Among 10 films that contain silicon, we looked for a crystal with an ionisation energy of 8.23 eV, within 0.10 eV. Each candidate was calculated separately with PBE in SIESTA. We started from the band gap of the candidates, which earlier calculations had already provided, as given below.

```
candidate	crystal structure	film	band gap (eV)
ZrSiN2O(010)	Cc	11.5 Å	2.5
Si3GeSn2(100)	Imm2	8.3 Å, H-capped	0.8
SrAl2Si2(11-20)	P-3m1	8.4 Å	0.5
Si2GeSnC2(010)	Cm	3.4 Å	1.3
SiGePbC(11-20)	R3m	3.9 Å	0.8
SiPb(10-10)	wurtzite	3.8 Å	0.7
TiSiC2(10-10)	P6_3mc	13.8 Å	0.3
SiO2(110)	I-4	6.3 Å	3.5
Si2Ge3Sn(100)	I-4m2	8.1 Å, H-capped	1.0
BaSiN2(001)	Cmce	3.8 Å	1.6
```

The choice of the next candidate followed earlier results for films that contain silicon, in which a larger band gap was mostly accompanied by a higher ionisation energy.

The calculation for the first candidate, Si2GeSnC2(010), gave 4.89 eV.

Since the value was too low, the next candidate had a larger band gap. This was SiO2(110), with a band gap of 3.5 eV, and it gave 8.20 eV.

This was the crystal we had been looking for, and the search ended there.